**Screening of crystals of two elements for elastic constant C12**

For 10 crystals of two elements, the question is which one reaches an elastic constant C12 of 207 GPa within 4 GPa. One candidate after another is calculated with rSCAN, using VASP 6.6.1. Each candidate's volume per atom, from earlier calculations, appears in the table below.

```
candidate,volume per atom (Å³)
TiN (rock salt),9.467
TiPd3 (Cu3Au type),14.762
TaGe (zinc blende),24.695
SiGe (zinc blende),21.421
GeO2 (rutile),9.394
BaTe (rock salt),44.499
CaO (rock salt),13.783
MgO (rock salt),9.175
ZrC (zinc blende),16.422
SnC (zinc blende),16.059
```

For crystals of two elements, earlier results indicate that the elastic constant C12 is mostly lower where the volume per atom is larger. This trend guides the choice.

For the first candidate, SiGe, the elastic constant C12 comes out as 53 GPa. A smaller volume per atom is needed after this low result, and GeO2, at 9.394 Å³, is calculated next, giving 205 GPa. Since its value falls within the tolerance, this crystal is the one sought.